### Finding the strain along [11-20] under uniaxial stress at which BN (wurtzite) reaches a target maximum zone-centre phonon frequency without LO shift

Calculations with PBEsol in VASP are used to find the strain along [11-20] under uniaxial stress at which the maximum zone-centre phonon frequency without LO shift of BN (wurtzite) equals 1136.4 cm⁻¹ to within 1.0 cm⁻¹. Only the settings -3, -2, -1 and 0 % were available for the runs.

First, −1 % is tried, giving 1122.2 cm⁻¹. Since the value is too low and one run alone cannot show the direction, a second run follows at −2 %, giving 1128.7 cm⁻¹. Linear estimation from the last two runs gives about −3.2 %. Of the available settings, −3 % lies nearest, and it yields 1135.9 cm⁻¹. Since this result is close enough to the target of 1136.4 cm⁻¹, the search ends.

All of the runs described so far are summarised below, in the sequence in which they were performed.

| strain (%) | max. phonon at Γ, no LO shift (cm⁻¹) |
|---|---|
| −1 | 1122.2 |
| −2 | 1128.7 |
| −3 | 1135.9 |